## Crystals of space group P3m1 screened by elastic constant C13

The aim was to find which of 11 crystals of space group P3m1 had an elastic constant C13 of 107 GPa, within 3 GPa. The elastic constant C13 was calculated with PBEsol in VASP, one candidate at a time.

The volume per atom of each candidate was known from earlier calculations and is listed in the table below.

```
candidate   volume per atom (Å³)
Al4AsP3                   21.056
TaMo2CN2                  10.286
ZnSiAsP                   20.306
SrCd2SbP                  26.360
Al3BAs2P2                 19.375
AlGa5As2N4                14.562
TiAl3Cu                   16.248
B3SbAsP                   14.331
In3NiAg                   19.461
ScAlIn2N4                 13.895
CuAgBrCl                  23.331
```

For crystals of space group P3m1, earlier results showed that the elastic constant C13 was mostly lower where the volume per atom was larger. The search made use of this.

Calculation began with B3SbAsP, whose elastic constant C13 came out at 43 GPa. Since the value was below the target, the search moved to a smaller volume per atom with TaMo2CN2, at 10.286 Å³, which gave 217 GPa. A straight line through the last two results put the target at a volume per atom of about 12.843 Å³. Of the remaining candidates, ScAlIn2N4 (13.895 Å³) came nearest and gave 108 GPa. The result matched the target of 107 GPa within the tolerance, so this crystal was the one sought.